A target band gap among crystals of space group P3m1 that contain arsenic

Among 10 crystals of space group P3m1 that contain arsenic, which one reaches a band gap of 1.191 eV within 0.060 eV? The band gap is calculated for a single candidate at a time, using HSE06 in PySCF. All structures used here had first been relaxed with PBEsol.

The table below lists the known mean atomic mass of each candidate.

\begin{tabular}{lr}
\hline
candidate & mean atomic mass (u) \\
\hline
AlGaInAs3 & 73 \\
AlGa2As3 & 65 \\
AlInSbAs & 85 \\
In3As2P & 88 \\
Ga4Sb2AsP & 79 \\
Cd2AsCl & 84 \\
AlIn3AsP3 & 67 \\
Ag2PbAsI & 125 \\
B3AsPN & 25 \\
Al2AsP & 40 \\
\hline
\end{tabular}

To choose the next candidate, we rely on a trend seen in earlier results for crystals of space group P3m1 that contain arsenic: a higher mean atomic mass mostly comes with a smaller band gap.

We start with Cd2AsCl, which gives 0.000 eV.

That is too low, so next comes a crystal with a lower mean atomic mass: Al2AsP, whose mean atomic mass is 40 u. It gives 2.445 eV.

The straight line through the last two results meets the target at a mean atomic mass of about 63 u, so AlGa2As3, with 65 u, comes next. It gives 1.497 eV.

A linear estimate from the last two results places the target near a mean atomic mass of 73 u. The closest remaining candidate is AlGaInAs3, at 73 u, which gives 0.829 eV.

A straight line through the last two results puts the target at a mean atomic mass of about 69 u. Of the candidates left, AlIn3AsP3 comes nearest (67 u), and it gives 1.283 eV.

No untried candidate has a mean atomic mass between 67 u and 73 u, which is where the results so far and the search rule place the wanted crystal. The search therefore closes here, after five runs, with AlIn3AsP3's 1.283 eV as the closest result.